To identify which of 13 crystals that contain indium has a band gap of 0.5 eV, within 0.1 eV, candidates are calculated singly with PBEsol in the unnamed plane-wave code. Previously calculated values of volume per atom are as follows.

| candidate | structure | volume per atom (Å³) |
|---|---|---|
| AlIn3Tl2Sb6 | C222 | 34.29 |
| InB2N3 | Cmc2_1 | 8.28 |
| AlGaIn2S6 | P-6m2 | 20.66 |
| YIn4N5 | C2/m | 12.91 |
| Al2GaInP4 | P-4m2 | 21.51 |
| LuIn3 | Cu3Au type | 23.13 |
| YAl3In2N6 | P3m1 | 10.71 |
| GaInAg2 | P4/mmm | 18.25 |
| Al5InN6 | P3m1 | 11.24 |
| AlInCu2O4 | P-3m1 | 11.73 |
| InPd7 | Fm-3m | 15.05 |
| Ga2In3As5 | R3m | 25.98 |
| AlIn2N3 | P6_3mc | 13.76 |

Earlier results for crystals that contain indium show that a larger volume per atom mostly comes with a smaller band gap. This trend guides the choice of candidates. Candidate 1 is GaInAg2, and the result is 0.0 eV. The value lies below the target, so Al5InN6, whose volume per atom is smaller at 11.24 Å³, is calculated next. It gives 1.5 eV. A linear estimate based on the last two results points to a volume per atom of about 15.91 Å³, and InPd7, the nearest remaining candidate at 15.05 Å³, yields 0.0 eV. The linear estimate from the last two results is a volume per atom of about 13.78 Å³. AlIn2N3, with 13.76 Å³, is the nearest remaining candidate. Its result is 0.5 eV. This matches the target within the tolerance, so this crystal is the one sought.